Our aim is a crystal with a formation energy of -1.275 eV/atom, within 0.050 eV/atom, among 12 crystals that contain boron. We calculate candidates one after the other with PET-MAD-S 1.6+D3(BJ) in UPET.

The following table collects the volume per atom of the candidates from earlier calculations.

| candidate | volume per atom (Å³) |
|---|---|
| Al2BAsN4 (Cm) | 9.36 |
| ZnAlBS4 (I-4) | 18.43 |
| Al4B4Sb3AsN4 (P-6m2) | 17.71 |
| Al2GaB3P6 (Cm) | 15.62 |
| AlB7As8 (Pmm2) | 18.95 |
| AlInB6P4N4 (Pm) | 13.26 |
| B4PN3 (P-6m2) | 11.40 |
| AlBN2 (Pmn2_1) | 7.93 |
| B4AsN3 (P-6m2) | 11.91 |
| AlB5PN5 (Cm) | 11.63 |
| B4As3N (Pmm2) | 11.41 |
| Al3InB2N6 (P1) | 9.21 |

Earlier results for crystals that contain boron show that those with a larger volume per atom mostly have a higher formation energy, and this guides the choice.

For B4AsN3, the first candidate, we get 0.131 eV/atom. Too high. We therefore turn to AlBN2, whose volume per atom is smaller at 7.93 Å³, and obtain -1.246 eV/atom. This crystal meets the criterion, and the search closes.